**Finding a crystal of chosen maximum zone-centre phonon frequency without LO shift among crystals that contain potassium**

Target: a maximum zone-centre phonon frequency without LO shift of 247 cm⁻¹, within 20 cm⁻¹, among 13 crystals that contain potassium. Each candidate is calculated in turn using PET-MAD-S 1.6 in UPET 0.3.1. The table gives the known mean atomic mass for every candidate.

\begin{tabular}{lrr}
\hline
candidate & structure & mean atomic mass (u) \\
\hline
K4BeAsP & R3m & 38.76 \\
K2Ga3Cd3 & R3m & 78.07 \\
KGaIn2 & F-43m & 84.62 \\
K2LiAs & P6\_3/mmc & 40.01 \\
K3Bi & Fm-3m & 81.57 \\
KSnI3 & cubic perovskite & 107.70 \\
KInTe2 & I4/mcm & 102.28 \\
KNbO3 & P4mm & 36.00 \\
K4BrCl3 & R-3m & 42.83 \\
K6BiSb & P-6m2 & 70.67 \\
K5AgS3 & P-62m & 44.39 \\
K2ZrWSe6 & P4/mmm & 82.71 \\
K2SnPbI6 & P4/mmm & 116.55 \\
\hline
\end{tabular}

Earlier results for crystals that contain potassium show that those with a higher mean atomic mass mostly have a lower maximum zone-centre phonon frequency without LO shift, which guides the choice. The search starts with KInTe2, which gives 185 cm⁻¹. The result falls short, so a lower mean atomic mass is tried: KGaIn2, at 84.62 u, gives 172 cm⁻¹. KGaIn2 runs against the expected trend and moves away from the target. Other factors besides the mean atomic mass play a part. The search continues. As the value is below the target, K2Ga3Cd3 is chosen next for its lower mean atomic mass of 78.07 u. It yields 189 cm⁻¹. As the value is below the target, K5AgS3 is chosen next for its lower mean atomic mass of 44.39 u. It yields 257 cm⁻¹. At 257 cm⁻¹, K5AgS3 reaches the target of 247 cm⁻¹ after four runs.